Screening crystals of space group Amm2 by maximum zone-centre phonon frequency without LO shift

Which of these 8 crystals of space group Amm2 has a maximum zone-centre phonon frequency without LO shift of 352.14 cm⁻¹, to within 5.00 cm⁻¹? We find out by calculating candidates one after another with Stillinger-Weber in LAMMPS.

For each candidate, the mean nearest-neighbour distance from earlier calculations is listed below.

| candidate | mean nearest-neighbour distance (Å) |
|---|---|
| ZnHg3TeSe2S | 2.5549 |
| ZnHg3Se4 | 2.5463 |
| Zn3CdSeS3 | 2.4024 |
| CdHg3SeS3 | 2.5419 |
| Zn4TeSe2S | 2.4362 |
| ZnHg3Te4 | 2.7207 |
| ZnHg3S4 | 2.4439 |
| Zn7HgTe2Se6 | 2.4949 |

Within crystals of space group Amm2, the maximum zone-centre phonon frequency without LO shift is mostly lower when the mean nearest-neighbour distance is larger, based on earlier results. We lean on that here.

For the first candidate, Zn4TeSe2S, the maximum zone-centre phonon frequency without LO shift is 413.51 cm⁻¹. The result is above target, so a larger mean nearest-neighbour distance is called for. CdHg3SeS3 has 2.5419 Å and comes out at 350.61 cm⁻¹. This is the crystal we were looking for, so the search stops after two runs.